To identify a crystal with a Debye temperature of 265 K (tolerance 10 K) among 10 crystals of space group R-3m, MACE-MPA-0 calculations were run in MACE 0.3.16 for one candidate at a time. Earlier calculations had given the volume per atom of every candidate. These values are collected in the following table.

| candidate | volume per atom (Å³) |
|---|---|
| Ta2WB6 | 9.121 |
| NbMo3 | 16.283 |
| Mg2ZnCdSe4 | 21.194 |
| La4HfTi3O14 | 13.398 |
| Cd4SnS5 | 21.634 |
| Ga4InN5 | 10.341 |
| Nb2BO | 11.786 |
| Zr2W3N5 | 11.172 |
| Zr3Hf4N7 | 11.912 |
| TiNbO4 | 10.193 |

The choice was guided by earlier results for crystals of space group R-3m, in which a larger volume per atom mostly went with a lower Debye temperature. Starting with Zr2W3N5, we obtained 309 K. The next candidate, La4HfTi3O14, was chosen for its larger volume per atom of 13.398 Å³, because the previous value was too high. It gave 516 K. For La4HfTi3O14, the value moved away from the target in spite of the rule of thumb. Other factors besides the volume per atom evidently played a role, and further candidates were calculated. As the last result was too high, the search moved to a larger volume per atom and took Cd4SnS5 (21.634 Å³), giving 262 K. This crystal met the requirement, and the search ended after three runs.